# Dependence of the density of Mg2Cd2TeS3 (Pmmm) on the pressure

For Mg2Cd2TeS3 (Pmmm), the pressure is varied until the calculated density equals 5.035 g/cm³ within 0.020 g/cm³. All runs use AM05 in SIESTA 5.4.2. Calculations are available only at the settings 0, 2, 4 and 8 GPa.

Starting at 0 GPa, the calculation produces 4.885 g/cm³. It is established that pressure raises the density. Since the value so far is too low, the search moved to 2 GPa, where the calculation gave 5.021 g/cm³. That result is within the tolerance, and the search is complete after two runs.